For MgZnO2 (P-4m2), we looked for the biaxial strain in the (100) plane at which the bulk modulus was 120 GPa, give or take 1 GPa. We ran PBEsol in Quantum ESPRESSO 7.5 at one setting after another. We restricted ourselves to -2, -1, 0, +1 and +2 %, because no calculations could be carried out at any other setting.

The first run, at 0 %, gave 133 GPa. The result was too high. With only one point we could not know which way to go, so a second run at -1 % followed. It gave 138 GPa.

Using a linear estimate from the last two runs, we expected the target at about +2.6 %. The run at +2 %, the nearest available setting, gave 120 GPa. Since this was close enough to the target of 120 GPa, no further runs were needed.